## Finding the strain along [100] under uniaxial stress that gives TiTaNb5Ru7 (Amm2) the transverse strain we want

This example shows how to search for the strain along [100] under uniaxial stress that brings the transverse strain of TiTaNb5Ru7 (Amm2) to -1.01 %, within 0.09 %. Each run is a PET-MAD-S 1.6 calculation in UPET. You cannot pick any setting you like, though. A run can be carried out at -2, -1, +1 and +2 % only.

We begin at -2 %, which gives 0.72 %. So far the value is too high. Since a crystal that is stretched in one direction usually shrinks across it, the next setting to try is +1 %, which gives -0.44 %. The last two runs define a straight line, which crosses the target near +2.5 %. The closest setting on offer is +2 %. It gives -0.99 %. That falls within the tolerance, and the search is complete.